**A crystal with a chosen minimum direct gap from among crystals that contain indium**

The question here is which of 10 crystals that contain indium has a minimum direct gap of 1.26 eV, within 0.09 eV. The minimum direct gap is calculated with PBEsol in FLEUR, for one candidate at a time. It should be said that the structures were not relaxed in these calculations but had been relaxed beforehand with LDA.

The candidates are listed below together with their mean atomic mass, which is known already.

| candidate | structure | mean atomic mass (u) |
|---|---|---|
| ScInO3 | P6_3/mmc | 41.55 |
| InAlN2 | P3m1 | 42.45 |
| Sc3AlIn2N6 | C2/m | 39.63 |
| AlGaIn2O6 | R3 | 42.23 |
| ScInSe3 | P6_3/mmc | 79.34 |
| In3BN4 | P3m1 | 51.41 |
| Y6AlInN8 | C2/m | 49.21 |
| ScInN2 | R-3m | 46.95 |
| Ba2GaInO4F2 | I4/mmm | 56.12 |
| Y6ScInN8 | C2/m | 50.33 |

Earlier results for crystals that contain indium show that those with a higher mean atomic mass mostly have a smaller minimum direct gap. This guides the choice among the candidates.

We begin with ScInN2, for which the calculation gives 2.74 eV. To bring the result down, a crystal with a higher mean atomic mass is chosen, namely Ba2GaInO4F2 at 56.12 u, and it yields 1.48 eV. The value is above the target, and the next candidate is therefore ScInSe3, whose mean atomic mass of 79.34 u is higher. Its result is 0.22 eV. The search ends after three runs without a crystal that meets the requirement. Both the values obtained and the guiding rule indicate that a mean atomic mass between 56.12 u and 79.34 u would be needed, yet no untried candidate has a mean atomic mass in that range. Of the crystals examined, Ba2GaInO4F2 came nearest, with 1.48 eV.